### Which of the crystals of three elements meets the volume per atom requirement

Out of 8 crystals of three elements, one with a volume per atom of 12.50 Å³ is wanted, within 0.60 Å³. The volume per atom of each candidate is calculated separately, with PBEsol in Quantum ESPRESSO 7.5.

For each candidate, the mean atomic mass is already known and is given in the following table.

| candidate | mean atomic mass (u) |
|---|---|
| In4CuAg (I422) | 105 |
| Al7GaN8 (Pmm2) | 23 |
| Si3Ge5Sn2 (I-4m2) | 68 |
| InAuSe2 (P3m1) | 117 |
| TiAl3N4 (Pm-3m) | 23 |
| Zr2CN (Imma) | 52 |
| NiRuGe2 (Pmc2_1) | 76 |
| AlBN2 (Pmc2_1) | 16 |

Among crystals of three elements, a higher mean atomic mass has mostly gone together with a larger volume per atom in earlier results, and the search uses this to choose the next candidate. The first candidate is Si3Ge5Sn2, and its volume per atom comes out at 23.96 Å³. That is too high. A candidate with a lower mean atomic mass is needed, so AlBN2 (16 u) comes next and gives 8.05 Å³. This is too low, so the next candidate has a higher mean atomic mass: Zr2CN, whose mean atomic mass is 52 u. It gives 12.26 Å³. With 12.26 Å³, Zr2CN meets the target of 12.50 Å³. This took three runs.